Calculations with PET-OMat-S, run in UPET, are used to find the biaxial strain in the (001) plane at which Ta2O5 (Pmm2) has a mean nearest-neighbour distance of 1.9626 Å to within 0.0010 Å. The available settings are limited to -1, 0, +1 and +2 %.

A first run at 0 % yields 1.9479 Å.

So far the value is too low. It is known that stretching a crystal usually moves its atoms apart. Accordingly, +2 % is tried next and gives 1.9624 Å. That meets the target of 1.9626 Å within the tolerance, and the search stops after two runs.